The task is to find, among 11 crystals of space group Cm, one with a mean nearest-neighbour distance of 2.531 Å, to within 0.040 Å. Each candidate is calculated separately with PET-OMat-S+D3(BJ) in UPET.

The following table gives the known mean atomic mass of every candidate.

| candidate | mean atomic mass (u) |
|---|---|
| Sc5GaInN7 | 36.24 |
| Al5Ga3Sb8 | 82.38 |
| Bi6Te3Se4S2 | 134.45 |
| AlGa2In3Se3S3 | 70.33 |
| Y2VGaO7 | 37.32 |
| In3Sb3Te8Se | 120.63 |
| Ga5InTe6 | 102.42 |
| GaIn4Sb2P3 | 86.54 |
| AlGaIn3Sb5 | 105.00 |
| Zr2HfTiO8 | 44.73 |
| Cu4I3Cl | 83.79 |

Earlier data on crystals of space group Cm show a tendency that helps here. Those with a higher mean atomic mass mostly also have a larger mean nearest-neighbour distance, and the next candidate is chosen accordingly.

First calculated is Sc5GaInN7, and the result is 2.205 Å.

The result falls short, and the next choice is Al5Ga3Sb8, whose mean atomic mass of 82.38 u is higher. It yields 2.659 Å.

A linear estimate from the last two results places the target near a mean atomic mass of 69.37 u. The closest remaining candidate is AlGa2In3Se3S3, at 70.33 u. It gives 2.492 Å.

That is within the tolerance of the target, and this crystal is the one we wanted.